The aim is to find, among 16 crystals of space group Imm2, one with a minimum direct gap of 0.91 eV, to within 0.10 eV. Candidates are calculated one after another with G0W0@PBEsol, using VASP 6.6.1. All structures used here come from an earlier relaxation with PBEsol. For every candidate the mean atomic mass is known in advance. It is given in the table below.

| candidate | mean atomic mass (u) |
|---|---|
| AlGa2As3 | 65.2 |
| Al2GaSbAs2 | 65.9 |
| Al2InAsP2 | 50.9 |
| Si4GeSn | 50.6 |
| AlIn2SbP2 | 73.4 |
| GaIn2AsP2 | 72.7 |
| Al2InP3 | 43.6 |
| Al2InSbAs2 | 73.4 |
| SiGe2 | 57.8 |
| Ga3As2P | 65.0 |
| In2BAsP2 | 62.9 |
| AlGa2SbAs2 | 73.0 |
| ZnCdHgTe3 | 126.9 |
| GaB2N3 | 22.2 |
| CaHfAl2O6 | 36.9 |
| AlGa2As2P | 57.9 |

In previous results for crystals of space group Imm2, the minimum direct gap is mostly smaller when the mean atomic mass is higher. That trend guides which candidate to try. We start with Al2InAsP2. Its minimum direct gap comes out as 1.80 eV. Above the target. Next is Ga3As2P, with a mean atomic mass of 65.0 u, which is higher. The calculation gives 1.75 eV. Too high, so a higher mean atomic mass is wanted next. AlIn2SbP2, with 73.4 u, gives 0.87 eV. That matches the target 0.91 eV within the tolerance, and the search ends after three runs.